At which biaxial strain in the (0001) plane does the minimum direct gap of Zn3CdSe2S2 (P3m1) reach 0.48 eV, within 0.01 eV? Calculations with WC in GPAW answer this. Runs can be made at -3.6, -2.4, -1.2 and 0 % only.

At -2.4 %, the first result is 0.58 eV. This exceeds the target. A second run is needed to find the direction. At -3.6 %, the value is 0.48 eV. This is close enough to the target. The search took two runs in all.